We search 10 crystals that contain germanium for a heat capacity at 300 K of 17.18 J/(K·mol of atoms), within 0.20 J/(K·mol of atoms), and calculate the heat capacity at 300 K for one candidate at a time with PET-OMAD-S in UPET.

From earlier calculations, I already know the volume per atom of every candidate:

| candidate | volume per atom (Å³) |
|---|---|
| Ca3GeN (Pm-3m) | 21.47 |
| HfGeTe (P4/nmm) | 20.79 |
| Ca3MgGe2 (Pn-3m) | 28.19 |
| Mg2SiGeO6 (R3) | 9.31 |
| Hf4Ni4GeSn3 (P-43m) | 17.84 |
| Mg8GeSn3 (Pm-3m) | 24.51 |
| Li2ZnGe (F-43m) | 14.00 |
| TiNiGe (half-Heusler) | 14.59 |
| Hf4Ni4Ge3Sn (P-43m) | 16.76 |
| Sr3Ga3Si2GeH3 (R3) | 18.21 |

Earlier results show a trend for crystals that contain germanium. When their volume per atom is larger, their heat capacity at 300 K is mostly higher as well, so I let this guide the choice.

The search opens with Ca3GeN, which gives 23.11 J/(K·mol of atoms). With the result above the target, we turn to a smaller volume per atom. The candidate Li2ZnGe has a volume per atom of 14.00 Å³ and gives 23.16 J/(K·mol of atoms). With Li2ZnGe, the result moves the wrong way, contrary to the rule of thumb. This shows that more than the volume per atom matters, so we keep searching. Since the last value is too high, the next candidate is Mg2SiGeO6, with a smaller volume per atom of 9.31 Å³. We obtain 17.20 J/(K·mol of atoms). This matches 17.18 J/(K·mol of atoms) within the tolerance, so the search ends here after three runs.